This search concerns Ga3InAs2P2 (Cm). We want its ionisation energy to come to 5.399 eV, within 0.007 eV, by choosing the thickness of a film with (010) faces. Each setting is calculated with r2SCAN in VASP. The calculations can be done only at 4, 6, 8 and 10 Å.

At 10 Å, the first run gives 5.325 eV. The first run used the setting at one end of the range, and its result was too low. Only settings on one side of it are left. The next run uses 6 Å. It gives 5.397 eV. The tolerance is met. The search took two runs in total.